# Si2N2O (Cmc2_1): finding the biaxial strain in the (010) plane that gives the wanted minimum direct gap

Our target is a minimum direct gap of 5.16 eV for Si2N2O (Cmc2_1), within 0.05 eV. We vary the biaxial strain in the (010) plane and calculate each setting with PBE in SIESTA. We restrict the search to -1.2, 0, +1.2 and +2.4 %, since the setup allows runs at these settings only.

The first result is 5.31 eV, at 0 %. Since the value is too high and one point gives no direction, we make a second run at +2.4 %. It yields 4.80 eV.

A linear estimate from the last two runs puts the target near +0.7 %. We run the nearest available setting, +1.2 %, and get 5.06 eV. The target of 5.16 eV lies between the results for 0 % and +1.2 %, two neighbouring settings, but neither result falls within the tolerance. The closest is +1.2 %, with 5.06 eV. A straight line between the two results reaches the target at about +0.7 %.